# Tuning the density of AlB2PN2 (P3m1) by biaxial strain in the (0001) plane

For AlB2PN2 (P3m1), the biaxial strain in the (0001) plane is varied until the density is 3.240 g/cm³ within 0.008 g/cm³. All runs use LAK in VASP. The available settings are limited to -3, -2, -1 and 0 %.

Starting at −1 % gives 3.128 g/cm³. So far the result is too low, and because stretching a crystal usually lowers its density, the search moves to −2 %: 3.184 g/cm³. A straight line through the last two runs reaches the target at about −3.0 %. The nearest available setting, −3 %, gives 3.241 g/cm³. That is close enough to the target, so the search stops here.